**Which of the crystals that contain bismuth had the band gap we wanted**

The question was which of 8 crystals that contain bismuth had a band gap of 1.204 eV, within 0.070 eV. We calculated the band gap one candidate at a time, with RPBE in GPAW. We did not relax the structures in these runs. That had been done beforehand with PBE. The mean atomic mass of every candidate was already known and was listed as follows.

```
candidate          mean atomic mass (u)
Mg3Bi2 (P-3m1)                     98.2
Mg6BiSbAs2 (Fmm2)                  62.6
Cs3KAg2Bi2 (Pm)                   133.9
LaTiBiO6 (P312)                    54.6
Cd2BiCl (R3m)                     117.3
RuBiO3 (R3c)                       71.6
LaGa2BiO6 (I-42m)                  58.3
TaBiO4 (P-4m2)                     75.7
```

Earlier results for crystals that contain bismuth showed that those with a higher mean atomic mass mostly had a smaller band gap. We used that to guide the choice.

The search began with LaTiBiO6, at 1.762 eV. The value was too high. Next came TaBiO4, a crystal with a higher mean atomic mass (75.7 u), and it gave 1.197 eV. That matched the target of 1.204 eV, and the search ended after two runs.